Take 11 crystals of space group P3m1. We look for a mean nearest-neighbour distance of 1.936 Å, with a tolerance of 0.020 Å. We calculate one crystal after another with AM05 in VASP 6.6.1.

We do know the mean atomic mass of every candidate. The table lists it:

```
candidate  mean atomic mass (u)
In2SbAs                  106.58
NbVCO                     42.96
LiAgF2                    38.20
SrAl2GaAs                 57.25
InAuS2                    93.98
Ge3C                      57.48
In3AsP2                   80.22
TaNbMo                   123.27
NbMoSiC                   57.24
Mg6TeSeS4                 40.05
AlNiCu                    49.74
```

For crystals of space group P3m1, a higher mean atomic mass mostly goes with a larger mean nearest-neighbour distance. That is what earlier results show. So it guides which candidate we pick.

We calculate Mg6TeSeS4 first and get 2.488 Å. Above target. We go to LiAgF2, with its lower mean atomic mass of 38.20 u, and get 1.932 Å. This is close enough. LiAgF2 comes out at 1.932 Å. In total we needed two runs.